Working out the biaxial strain in the (10-10) plane needed for a given minimum direct gap in AlGa2InO6 (P-3m1)

We wanted to find the biaxial strain in the (10-10) plane at which AlGa2InO6 (P-3m1) had a minimum direct gap of 1.968 eV, give or take 0.010 eV. For that we ran PBE in Quantum ESPRESSO 7.5. Only the settings -1.5, -0.75, 0, +0.75 and +1.5 % are admissible for the calculations.

Our first try was at +1.5 %, which came out at 1.939 eV.

That first run, at the outermost setting, gave a value that was too low. Nothing lay past it, so we went the other way to +0.75 %, and the result was 2.005 eV. We had bracketed 1.968 eV between the neighbouring settings +0.75 % and +1.5 %, but both results missed it by more than the tolerance. +1.5 % was the closer, with 1.939 eV. If we drew a straight line between the two, it met the target at around +1.17 %.